Finding the share of Hf replaced by Zr at which HfWN2 (P-6) reaches a target volume per atom

At which share of Hf replaced by Zr does the volume per atom of HfWN2 (P-6) reach 11.88 Å³, within 0.01 Å³? We answer this with PBE calculations in VASP. The choice is limited to 0, 33.3, 66.7 and 100 %. A run at a setting in between is not possible.

We begin with 33.3 % and obtain 11.74 Å³. The result is too low, and one run cannot tell us which way to move. At 100 % we get 11.87 Å³. The result lies within the tolerance of the target value. We stop.